Calculations with PET-MAD-S 1.6 in UPET are used to find the biaxial strain in the (001) plane at which Zr2Hf2Si3Ge (Pm) has a density of 8.230 g/cm³, within 0.020 g/cm³. Runs are possible only at the following settings: -2.4, -1.2, 0, +1.2 and +2.4 %.

A first run is made at -2.4 % and gives 8.447 g/cm³. Because stretching a crystal usually lowers its density, and the value so far is too high, the search was moved to 0 %. A value of 8.227 g/cm³ was found. This lies within the tolerance of the target, and the search is stopped here. Interpolated between the calculated points, the setting for exactly 8.230 g/cm³ is about -0.03 %.